# Strain along [0001] under uniaxial stress as a control parameter for the transverse strain of Si3N4 (P6_3/m)

For Si3N4 (P6_3/m), the strain along [0001] under uniaxial stress is sought at which the transverse strain comes to 0.130 %, with a tolerance of 0.030 %. Each run is a PBE calculation in VASP 6.6.1. Calculations are available only at -1.6, -0.8, +0.8 and +1.6 %.

The search starts at +1.6 %, where the result is −0.287 %. It is known that a crystal that is stretched in one direction usually shrinks across it. Given a result that is too low, the search continued with −0.8 %, which gave 0.142 %. The value falls within the tolerance, which ends the search after two runs. The runs, interpolated, suggest that exactly 0.130 % corresponds to about −0.733 %.